## Finding the thickness of a film with (110) faces that gives SrSe (rock salt) the wanted ionisation energy

The question here is which thickness of a film with (110) faces gives SrSe (rock salt) an ionisation energy of 3.915 eV, within 0.010 eV, and we settled it with LDA calculations in SIESTA. The available runs are restricted to 6.6, 11, 15.4 and 19.7 Å, and intermediate settings were not computed.

At 11 Å, the starting point, the result is 3.781 eV. This is too low, and since one run does not show which way to go, we made a second run at 19.7 Å, which gives 3.914 eV. That is close enough to the target, 3.915 eV, and the search stops here after two runs.